**Lattice parameter a among crystals with the zinc-blende structure**

For 12 crystals with the zinc-blende structure, the lattice parameter a is calculated successively with RPBE+D3 in VASP 6.6.1 until one is found with a value of 5.377 Å, within 0.050 Å. For all candidates, the mean atomic mass is available beforehand and appears in the table that follows.

| candidate | mean atomic mass (u) |
|---|---|
| InSb | 118.29 |
| GaSb | 95.74 |
| ZnSe | 72.18 |
| GaBi | 139.35 |
| ZnS | 48.72 |
| AuBr | 138.44 |
| InP | 72.90 |
| InAs | 94.87 |
| AlP | 28.98 |
| InN | 64.41 |
| GaN | 41.87 |
| CuBr | 71.72 |

In crystals with the zinc-blende structure, a higher mean atomic mass has usually been associated with a larger lattice parameter a. This observation, limited to crystals with the zinc-blende structure, guides the order in which candidates are examined.

Starting with InSb, the calculated lattice parameter a amounts to 6.604 Å.

The value lies above the target. The next candidate is therefore ZnS, with a lower mean atomic mass of 48.72 u, and its calculation yields 5.391 Å.

The value lies within the tolerance of the target, and the crystal sought has been identified after two runs.